The strain along [1-100] under uniaxial stress that brings SnS2 (R-3m) to the wanted volume per atom

The task is to find the strain along [1-100] under uniaxial stress at which SnS2 (R-3m) has a volume per atom of 23.036 Å³, within 0.030 Å³. I use r2SCAN+D3(BJ) calculations in VASP for it. I can run the calculations at -2.4, -1.2, 0, +1.2 and +2.4 % and at no other settings.

At 0 %, the first run comes out at 23.175 Å³.

So far the value comes out too high. I choose -1.2 % next because stretching a crystal usually gives it more volume, and it gives 23.038 Å³.

That is within the tolerance, and the search stops here.